## Locating the biaxial strain in the (100) plane at which Ni2PtIrSi4 (Pm) attains a required mean nearest-neighbour distance

We sought the biaxial strain in the (100) plane at which the mean nearest-neighbour distance of Ni2PtIrSi4 (Pm) reaches 2.3448 Å, within 0.0020 Å, using MACE-MPA-0 calculations in MACE. Runs are available at -2.4, -1.2, 0, +1.2 and +2.4 % and at no other settings.

At -1.2 %, the calculated value is 2.3348 Å. Because stretching a crystal usually moves its atoms apart, a result that is too low points towards 0 %. The calculation at that setting gives 2.3459 Å.

This lies within the tolerance, and the search ends here. Interpolation between the calculated points suggests that exactly 2.3448 Å corresponds to approximately -0.12 %.